### Search among crystals of space group P3m1 for a given volume per atom

This entry records a search among 11 crystals of space group P3m1 for one with a volume per atom of 26.94 Å³, to within 0.80 Å³. Candidates are calculated one after another using PBE in the unnamed plane-wave code. The mean atomic mass of each candidate, known beforehand, is given in the table below.

| candidate | mean atomic mass (u) |
|---|---|
| ZnBe2Se3 | 53.39 |
| BN | 12.41 |
| Si5C3 | 22.06 |
| ZnSe7 | 77.27 |
| Si4Ge | 36.99 |
| MgGe3N | 51.24 |
| Cd3TeSe2 | 103.80 |
| Al2GaAs3 | 58.08 |
| Al3InSb4 | 85.35 |
| LaY3O6 | 50.16 |
| Cd2Se3 | 92.35 |

The choice is guided by a trend seen in earlier results for crystals of space group P3m1: where the mean atomic mass is higher, the volume per atom is mostly larger as well.

The search began with Cd3TeSe2. Its volume per atom came out as 31.83 Å³.

The value lies above the target. The next calculation was for Al3InSb4, which has a lower mean atomic mass (85.35 u), and the result was 31.62 Å³.

As the value is too high, the search moved to a lower mean atomic mass, choosing ZnSe7 (77.27 u). The calculation gave 24.73 Å³.

After three runs, no crystal meeting the condition has been found. The results and the search rule together place the mean atomic mass of the wanted crystal between 77.27 u and 85.35 u, a range that no remaining candidate occupies. Nearest to the target of 26.94 Å³ was ZnSe7, with 24.73 Å³.